The target is a density of 8.55 g/cm³ for FeCoNi2 (Pmma), with a tolerance of 0.02 g/cm³. The setting varied is the biaxial strain in the (001) plane. Each run uses EAM in LAMMPS 22 Jul 2025. The set of possible settings was limited to -1.6, -0.8, 0, +0.8 and +1.6 %.

The starting point is 0 %. It gives 8.64 g/cm³. The result so far is too high. It is known that stretching a crystal usually lowers its density. The next run therefore uses +1.6 %. It gives 8.46 g/cm³. The last two runs suggest, on a straight line, a setting of about +0.80 %. The closest available choice is +0.8 %, which gives 8.55 g/cm³. This is close enough to the target value of 8.55 g/cm³. The search therefore ends.